The question is at which number of layers the band gap of SnO (P4/nmm) reaches 1.0 eV, within 0.1 eV. I answered it with PBE+D3(BJ) calculations in VASP. At the moment the only settings I can compute are 1, 2, 3 and 5 layers.

The first run, at 1 layer, gives 3.0 eV. My first run sat at the very end of the available settings. Its value came out too high. So the search can only move in one direction. I ran 3 layers next. The result is 0.5 eV. The results at 1 layer and 3 layers bracket the target. The next run was at 2 layers, in between, and gives 1.0 eV. This is close enough to 1.0 eV. The search ends after three runs.